Calculations with PBEsol in Quantum ESPRESSO 7.5 are used to find the pressure at which the density of SrGeO3 (cubic perovskite) comes to 6.473 g/cm³, to within 0.020 g/cm³. Calculations are available only at 0, 5, 10 and 15 GPa.

At 0 GPa, the starting point, the calculation gives 6.302 g/cm³. Pressure raises the density, as is known. As the value so far is too low, the search continues with 5 GPa, which produces 6.469 g/cm³. This lies within the tolerance, and no further runs are required.